### A wanted density sought among crystals that contain hydrogen

Which of 13 crystals that contain hydrogen has a density of 3.3 g/cm³, within 0.3 g/cm³, is determined with PBEsol in VASP, the density being calculated for one candidate at a time. Each candidate is listed below with its mean atomic mass, known in advance.

| candidate | structure | mean atomic mass (u) |
|---|---|---|
| BaH2 | Pnma | 46 |
| VH2 | fluorite | 18 |
| HCl | I4/mmm | 18 |
| CaGeH6 | Fm-3m | 15 |
| LaH2 | fluorite | 47 |
| MgH2 | Pnnm | 9 |
| PbHNO4 | P1 | 41 |
| Pb2H | CdI2 type | 138 |
| LaYH6 | P4/mmm | 29 |
| GaPdH5 | P4/mmm | 26 |
| SnH2 | rutile | 40 |
| YbH3 | Fm-3m | 44 |
| GeSnH6 | P1 | 25 |

It is known from earlier results for crystals that contain hydrogen that the density is mostly higher when the mean atomic mass is higher. The search is directed accordingly.

Pb2H is calculated first and yields 10.9 g/cm³. As the value is too high, LaH2 is calculated next, its mean atomic mass being lower at 47 u. The result is 5.3 g/cm³. The last two results, joined by a straight line, suggest a mean atomic mass of about 14 u. Among those left, CaGeH6 (15 u) is closest, and it gives 1.7 g/cm³. With a straight line through the last two results, the target is placed at a mean atomic mass of about 29 u. Of the candidates left, LaYH6 is nearest, at 29 u, and the result is 5.0 g/cm³. A straight line through the last two results places the target at a mean atomic mass of about 22 u. Of the remaining candidates, GeSnH6 comes nearest (25 u) and gives 3.1 g/cm³. The target value of 3.3 g/cm³ is reached with this crystal, after five runs in total.